Search over biaxial strain in the (001) plane for SiGeO4 (Cmmm). Target maximum zone-centre phonon frequency without LO shift: 819.95 cm⁻¹ within 3.00 cm⁻¹. Each run is a PBE calculation in VASP. Calculations can be done for -1.5, -0.75, 0, +0.75 and +1.5 % and for no other settings.

The search starts at 0 %, which gives 845.53 cm⁻¹.
This is too high. One run does not show which way to go, so a second run is made at +1.5 %. It gives 820.12 cm⁻¹.
Done. +1.5 %, with 820.12 cm⁻¹. Total: two runs.